The aim here is to find the thickness of a hydrogen-capped film with (11-20) faces at which the electron affinity of Ge (P6_3/mmc) reaches 3.005 eV, within 0.020 eV. The calculations use HSE06 in VASP. The geometries were not relaxed in this step, but earlier with PBEsol. The settings available for the runs were 6, 8, 10 and 12 Å, and no others.

We start at 6 Å, which gives 2.742 eV.

Our first run used the outermost setting there is, and the value it gave is too low. That leaves just one side to explore, so we move on to 8 Å, which yields 3.005 eV. That is close enough to the target of 3.005 eV, and the search stops after two runs.